At which strain along [001] under uniaxial stress does the volume per atom of AlCuS2 (I-42d) reach 18.85 Å³, within 0.01 Å³? PBE calculations in VASP answer this. The set of possible settings consists of -2, -1, 0, +1 and +2 % and nothing in between.

We start at −2 % and obtain 18.70 Å³.

The current result is too low. We use the fact that stretching a crystal usually gives it more volume and choose 0 % as the next setting. This run gives 18.78 Å³.

The last two runs, joined by a straight line, reach the target near +1.7 %. The run at +2 %, the nearest setting, returns 18.87 Å³.

The runs at 0 % and +2 % bracket the target. We try +1 % in between and obtain 18.82 Å³.

The search ends without a match. Settings +1 % and +2 % lie next to each other and enclose the target 18.85 Å³, yet both miss the tolerance. We report +2 % as the closest, at 18.87 Å³, and estimate by linear interpolation that the target corresponds to about +1.6 %.